With AM05 in SIESTA 5.4.2, 12 crystals that contain gallium are calculated one at a time until an effective electron mass within 0.010 mₑ of 0.356 mₑ is found. Earlier calculations give the following values of band gap for the candidates.

```
candidate,structure,band gap (eV)
Al5GaSb2As4,P1,1.0
Ga3AlN4,P3m1,2.3
Al2GaInN4,P-4m2,1.8
Sc2AlGaN4,I-4,2.7
Ga8SbAsP6,Cm,0.6
GaBN2,P3m1,3.4
Sc2GaInS6,P-3m1,0.5
Al2GaInP4,R3m,1.2
Al6GaAs6N,Cm,0.6
GaInO3,R3c,1.5
Ga2BN3,R3,2.6
Al2GaInSb4,P-4m2,0.5
```

Earlier work on crystals that contain gallium shows that a larger band gap is mostly found together with a larger effective electron mass, and this is used to direct the search. The search starts with Al5GaSb2As4, which gives 0.099 mₑ. The result falls short of the target. The next candidate therefore has a larger band gap: GaInO3 (1.5 eV), which gives 0.166 mₑ. Joining the two latest results by a straight line places the target near a band gap of 2.9 eV. Sc2AlGaN4, with 2.7 eV, is the nearest remaining candidate and yields 1.633 mₑ. A straight line through the last two results puts the target at a band gap of about 1.7 eV. Of the remaining candidates, Al2GaInN4 (1.8 eV) comes nearest, and it gives 0.209 mₑ. Too low. Moving to a larger band gap, the search takes Ga3AlN4, whose band gap is 2.3 eV, and obtains 0.199 mₑ. The outcome for Ga3AlN4 runs counter to the expected tendency. Clearly more than the band gap matters here. The search is continued. Since the value lies below the target, Ga2BN3 is chosen for its larger band gap of 2.6 eV. Its result is 0.354 mₑ. This is the crystal that was sought, and the search ends.